Matching a wanted band gap within a set of crystals that contain gallium

Among 16 crystals that contain gallium, we look for one with a band gap of 1.005 eV, to within 0.100 eV. Calculations use WC in SIESTA, one candidate per run. The crystal structures had been relaxed with PBEsol before these calculations. Below, each candidate appears with its mean atomic mass, which is already known.

| candidate | structure | mean atomic mass (u) |
|---|---|---|
| LuGaO3 | Cm | 58.54 |
| Y2GaN3 | P3m1 | 48.26 |
| MgGa2O4 | spinel | 32.54 |
| AlGa2N3 | P3m1 | 34.74 |
| AlGa2AsP2 | P3m1 | 50.55 |
| Nb2GaC | P6_3/mmc | 66.89 |
| ScAlGa2O6 | P1 | 30.74 |
| Ga2SiGeO7 | Cm | 32.01 |
| GaWN2 | P6_3/mmc | 70.39 |
| VGa2 | P6_222 | 63.46 |
| GaP | wurtzite | 50.35 |
| YScGaInN4 | P2/m | 46.80 |
| GaSb2As3 | P3m1 | 89.67 |
| Ga2CO | R3m | 41.86 |
| SrGa2As2 | P2_1/c | 75.38 |
| AlGa3O6 | Cm | 33.21 |

Earlier results for crystals that contain gallium show that those with a higher mean atomic mass mostly have a smaller band gap. We use this to guide the choice.

First up is VGa2, which gives 0.000 eV.

That's too low, so next is a crystal with a lower mean atomic mass: Y2GaN3, at 48.26 u. It gives 0.979 eV.

This crystal meets the target, and the search ends after two runs.